Search over biaxial strain in the (001) plane for a set mean nearest-neighbour distance in GeSnO4 (P2/c)

Calculations with WC, run in SIESTA 5.4.2, are used to find the biaxial strain in the (001) plane at which GeSnO4 (P2/c) has a mean nearest-neighbour distance of 1.928 Å to within 0.001 Å. The available settings are limited to -2, -1, 0, +1 and +2 %.

The search starts at 0 %, which gives 1.930 Å. So far the value is too high. It is known that stretching a crystal usually moves its atoms apart. Accordingly, −2 % is tried next and gives 1.918 Å. The target lies between the results at −2 % and 0 %, so the next run is at −1 %, between them. It gives 1.927 Å. The result is close enough to the target, and no further runs are needed.